The aim is to find which of 10 crystals that contain magnesium has a shear modulus of 7 GPa, to within 1 GPa. The shear modulus is calculated for one candidate at a time with PBE+D3(BJ) in GPAW. The candidates and their formation energy, taken from earlier calculations, are shown below.

| candidate | formation energy (eV/atom) |
|---|---|
| Mg2PBr (R3m) | −0.7995 |
| MgZnBr4 (C2/m) | −1.3831 |
| Mg2PI (R3m) | −0.6968 |
| MgSiN2 (R3m) | −0.8960 |
| Mg2AsBr (R3m) | −0.7539 |
| MgSnO2 (I4mm) | −1.8802 |
| MgCdPI (P3m1) | −0.4938 |
| MgHgI4 (P-4m2) | −0.9466 |
| MgCdCl4 (C2/m) | −1.6047 |
| Mg2PCl (R3m) | −0.8700 |

For crystals that contain magnesium, previous results suggest that the shear modulus is mostly lower when the formation energy is higher, and the candidates are chosen with this in mind.

Starting with Mg2PI, the result is 10 GPa.

This is too high, so a crystal with a higher formation energy is tried next: MgCdPI, whose formation energy is −0.4938 eV/atom. It gives 7 GPa.

This is the crystal that matches 7 GPa, so the search finishes here.